Biaxial strain in the (0001) plane needed for MnS (R-3m) to reach a target volume per atom

For MnS (R-3m), the biaxial strain in the (0001) plane was sought at which the volume per atom equalled 16.745 Å³ to within 0.020 Å³. All runs used PBE in GPAW. The available runs covered -2.25, -1.5, -0.75 and 0 %, and nothing in between or beyond.

A first calculation at 0 % returned 16.886 Å³. Because stretching a crystal usually gives it more volume, and because the value so far was too high, the search continued with -0.75 %. This run gave 16.743 Å³.

This was within the tolerance, and the search ended after two runs. An interpolation between the runs put exactly 16.745 Å³ at approximately -0.740 %.